Target: effective electron mass of 0.47 mₑ, within 0.04 mₑ, among 11 crystals of space group Fm-3m. Method PBE, program VASP 6.6.1, one candidate per run.

For reference, the band gap of each candidate, known from previous calculations, is tabulated here.

| candidate | band gap (eV) |
|---|---|
| Cs2AgSbCl6 | 1.4 |
| Cs2CdHgCl6 | 0.5 |
| KLaHf2O6 | 2.6 |
| Ba2TaBiO6 | 2.7 |
| KYHf2O6 | 2.6 |
| LiPb2IO6 | 2.3 |
| Sr6BiAsN2 | 0.4 |
| Cs2PdCl6 | 1.4 |
| K2TaNbO6 | 1.8 |
| BaSrHf2O6 | 3.6 |
| MgPb2TeO6 | 2.2 |

Earlier results for crystals of space group Fm-3m show that those with a larger band gap mostly have a larger effective electron mass. This trend, which holds for crystals of space group Fm-3m, was used to guide the choice.

The search begins with Cs2CdHgCl6, which gives 0.18 mₑ.

Below target, hence a candidate with a larger band gap: Cs2AgSbCl6 (band gap 1.4 eV) gives 0.35 mₑ.

From a straight line through the latest two points, a band gap of about 2.0 eV is expected. K2TaNbO6 (1.8 eV) is calculated next: 0.40 mₑ.

The target corresponds, by a straight line through the two latest results, to a band gap of about 2.4 eV. LiPb2IO6 is closest at 2.3 eV. It gives 0.88 mₑ.

By the linear estimate, the band gap should be about 1.9 eV. Nearest among the remaining crystals: MgPb2TeO6, 2.2 eV, giving 0.46 mₑ.

This result meets the target of 0.47 mₑ, so the crystal sought has been found, after five runs.